Among 9 crystals that contain selenium, a crystal with a band gap of 3.35 eV (tolerance 0.04 eV) was sought. Each candidate was calculated in turn with PBEsol+D3(BJ) in GPAW with local orbitals. The structures were not relaxed in these runs. They had been relaxed earlier with PBE+D3(BJ).

Known values of the mean atomic mass for the candidates are tabulated below.

```json
[
  {"candidate": "CuSe", "structure": "P4/nmm", "mean atomic mass (u)": 71},
  {"candidate": "Sn2SeS3", "structure": "Cm", "mean atomic mass (u)": 69},
  {"candidate": "InSe", "structure": "P6_3/mmc", "mean atomic mass (u)": 97},
  {"candidate": "Ga2SeS", "structure": "P3m1", "mean atomic mass (u)": 63},
  {"candidate": "GaInSe2", "structure": "P-3m1", "mean atomic mass (u)": 86},
  {"candidate": "CuSe", "structure": "P6_3/mmc", "mean atomic mass (u)": 71},
  {"candidate": "CuSe", "structure": "wurtzite", "mean atomic mass (u)": 71},
  {"candidate": "SeO2", "structure": "Pmc2_1", "mean atomic mass (u)": 37},
  {"candidate": "CuSe", "structure": "NiAs type", "mean atomic mass (u)": 71}
]
```

The choice was guided by earlier results for crystals that contain selenium, among which a higher mean atomic mass mostly went with a smaller band gap.

Run one was done for GaInSe2 and gave 0.31 eV. Since the value fell short of the target, SeO2 was chosen for its lower mean atomic mass of 37 u. The result was 3.35 eV. The requirement was met, and no further crystals were examined.